Task: tune the strain along [0001] under uniaxial stress until GeC (P6_3/mmc) has a band gap of 0.460 eV, within 0.010 eV. All runs are r2SCAN+rVV10 in VASP. The available settings are limited to -3.6, -2.4, -1.2 and 0 %, and the answer must be sought among these.

At 0 % the first run comes out at 0.637 eV.
Since the first run already used an extreme setting and its value was too high, the search can only move one way. -1.2 % is next and gives 0.548 eV.
A straight line through the last two runs hits the target at about -2.4 %. The nearest available setting is -2.4 %, which gives 0.455 eV.
That is within the tolerance, so the search stops here after three runs.